Using PET-MAD-S 1.6 in UPET 0.3.1, I calculate the density of one candidate at a time until one of 11 crystals that contain tellurium reaches 7.94 g/cm³, within 0.10 g/cm³.

The following list shows the mean atomic mass of all candidates, which is available before the search begins.

| candidate | structure | mean atomic mass (u) |
|---|---|---|
| Zn8Te3Se3S2 | Pm | 75.43 |
| AuSbTe2 | R3m | 143.48 |
| ZnHg3Te2Se2 | Pm | 135.04 |
| NaLiGa2Te4 | P-42c | 84.97 |
| BiTe | rock salt | 168.29 |
| Zn5Te2Se3 | Imm2 | 81.90 |
| Pb8Te4Se3S | C2/m | 152.31 |
| Pb5Te4Se | C2/m | 162.54 |
| Pt2Te3Se | Pm | 141.99 |
| CdSnTeSe | P3m1 | 109.42 |
| Cd4TeS3 | P3m1 | 84.18 |

Within crystals that contain tellurium, the earlier data show that a higher mean atomic mass usually means a higher density. This guides which crystal I look at next.

1. I start with Zn5Te2Se3, whose density comes out as 5.46 g/cm³.
2. To bring the value up, I go to a crystal with a higher mean atomic mass: ZnHg3Te2Se2 (135.04 u). It gives 7.30 g/cm³.
3. A straight line through the last two results puts the target at a mean atomic mass of about 153.52 u. Of the crystals left, Pb8Te4Se3S comes nearest, with 152.31 u, and it gives 7.91 g/cm³.

This is the crystal I was looking for, so the search ends here.